Here the question is which crystal among 14 crystals that contain magnesium reaches an elastic constant C12 of 50.6 GPa, within 4.0 GPa. We calculate the elastic constant C12 candidate by candidate with PET-OMat-S in UPET 0.3.1.

The following table shows the volume per atom for each candidate, as obtained in earlier calculations.

```
candidate            volume per atom (Å³)
Mg3H2Cl4 (I4/mmm)                  22.363
Mg2CdSn2S5 (I4/mmm)                21.701
MgCuPCl (P4/mmm)                   17.651
MgCu2SiS4 (I-42m)                  18.929
MgSnO3 (R-3)                       11.733
KNdMgHg (F-43m)                    31.191
Mg8Te3Se4S (P3m1)                  29.088
MgRuP2 (R3m)                       20.752
MgZn3Te2Se2 (P3m1)                 27.581
MgZn3C4N8 (R-3m)                   11.062
Mg2WGeO6 (R3)                      11.612
MgCd5SeS5 (P31m)                   26.233
MgO (zinc blende)                  12.288
Li2MgSiGe2 (R3m)                   19.163
```

Earlier results for crystals that contain magnesium show that those with a larger volume per atom mostly have a lower elastic constant C12, and we use this to guide the choice of candidates.

1. The calculation for MgO, our first candidate, yields 94.8 GPa.
2. Since we are above the target, the next candidate should have a larger volume per atom. We choose MgRuP2, whose volume per atom is 20.752 Å³, and get 97.7 GPa.
3. The result for MgRuP2 moved away from the target, against the rule of thumb, so the volume per atom is not all that counts. We continue the search. Because the value is above the target, we look for a larger volume per atom and take Mg8Te3Se4S (29.088 Å³). Its result is 33.0 GPa.
4. A straight line through the last two results puts the target at a volume per atom of about 26.820 Å³. Nearest remaining: MgCd5SeS5 (26.233 Å³), which gives 43.1 GPa.
5. From the last two results, a linear estimate gives a volume per atom of roughly 24.113 Å³. Among the candidates left, Mg3H2Cl4 is nearest with 22.363 Å³. The result is 19.2 GPa.
6. Contrary to the rule of thumb, Mg3H2Cl4 takes us further from the target. Clearly the volume per atom does not decide everything, and the search goes on. Since we are below the target, the next candidate should have a smaller volume per atom. We choose Mg2CdSn2S5, whose volume per atom is 21.701 Å³, and get 48.9 GPa.

This crystal is therefore the one we were looking for, and the search ends here.